Among 11 crystals of three elements, a crystal with a maximum zone-centre phonon frequency without LO shift of 150.60 cm⁻¹ within 20.00 cm⁻¹ is sought. The maximum zone-centre phonon frequency without LO shift is calculated for one candidate at a time, with PBEsol in the unnamed code. Values of mean nearest-neighbour distance from earlier calculations are available for all candidates. They are given below.

```
candidate  structure  mean nearest-neighbour distance (Å)
TiVSi2        P4/mmm                                 2.46
ZrWO4             Pc                                 2.03
Al3InN4       I4/mmm                                 2.05
VMoN2           P312                                 2.08
GaIn2N3        I-4m2                                 2.06
InSiPb      P6_3/mmc                                 3.02
K4PdPt          R-3m                                 3.25
YTaO4         Pmn2_1                                 1.94
HfCdO3           R-3                                 2.08
TaRuGe         P-6m2                                 2.58
HfTiS4        P2_1/m                                 2.47
```

Among crystals of three elements, a larger mean nearest-neighbour distance has mostly gone with a lower maximum zone-centre phonon frequency without LO shift in earlier results. The choice of candidate is guided by this.

1. The first candidate is TaRuGe, with a calculated maximum zone-centre phonon frequency without LO shift of 278.11 cm⁻¹.
2. As the last value lies above the target, InSiPb, with a larger mean nearest-neighbour distance of 3.02 Å, follows. It yields 151.78 cm⁻¹.

This crystal is therefore the one sought, and the search ends after two runs.